**Finding the right Young's modulus among crystals that contain indium**

We look for a Young's modulus of 167 GPa, within 5 GPa, among 15 crystals that contain indium. The Young's modulus is calculated with PET-OMat-S+D3(BJ) in UPET, one candidate at a time.

The table below lists the mean nearest-neighbour distance for every candidate, taken from earlier calculations.

```
candidate      structure  mean nearest-neighbour distance (Å)
AlGa4In2As7         Imm2                                2.502
GaIn2N3            I-4m2                                2.073
In2GeTe            I-42d                                2.706
AlGa9In2N12         P31m                                1.955
Al2InP2N            Imm2                                2.095
AlGa2In3Se3S3         Cm                                2.492
Al2GaIn3Se3S3         Cm                                2.489
AlGaIn2S6             R3                                2.418
Ga2In3Sb2As3         R3m                                2.584
InTe               P-6m2                                2.824
ZnAlInSe4            I-4                                2.450
In8As7P               R3                                2.618
Ga2InSe3              Cm                                2.520
GaIn5P6             P3m1                                2.499
Ga5InAs6            P3m1                                2.479
```

We can lean on earlier results for crystals that contain indium. In those, crystals with a larger mean nearest-neighbour distance mostly had a lower Young's modulus. The choice follows this trend.

1. The first candidate is GaIn5P6. Its Young's modulus comes out as 82 GPa.
2. That is too low. So next we pick a crystal with a smaller mean nearest-neighbour distance: Al2InP2N, at 2.095 Å. It gives 126 GPa.
3. We are below the target. So we look for a smaller mean nearest-neighbour distance. AlGa9In2N12, at 1.955 Å, gives 245 GPa.
4. From the last two results, a straight line points to a mean nearest-neighbour distance of roughly 2.047 Å. We take GaIn2N3, with 2.073 Å, as the closest. It gives 167 GPa.

It meets the target within the tolerance. We have found our crystal.